We want to find the pressure at which MoSnS4 (Cmmm) has a volume per atom of 20.57 Å³, give or take 0.03 Å³. To get there, we run PBEsol in VASP. Keep in mind that the choices are 0, 1, 2 and 3 GPa. We can't do a run at any other setting.

Our first run is at 0 GPa, and it comes out at 20.79 Å³.

We know that pressure lowers the volume per atom. With the current value too high, the sensible next step is 1 GPa, and that gives 20.56 Å³.

This is close enough to 20.57 Å³, within the tolerance, so the search is done after two runs.